### Finding the pressure that gives ReMoSe4 (P-6m2) a chosen volume per atom

This section describes a search: at which pressure does the volume per atom of ReMoSe4 (P-6m2) come to 18.84 Å³, within 0.08 Å³? The calculations were done with PBE+D3(BJ), using GPAW. For this question the available settings are 0, 1.5, 3 and 6 GPa. Intermediate values cannot be run.

At 0 GPa, the first calculation gives 19.31 Å³. The result so far is too high, and pressure lowers the volume per atom. On that basis the search continues with 3 GPa, which returns 18.41 Å³. A linear estimate from the last two runs puts the target near 1.6 GPa. We run at 1.5 GPa, the closest setting available, and get 18.81 Å³. That is close enough to the target of 18.84 Å³, and the search stops after three runs.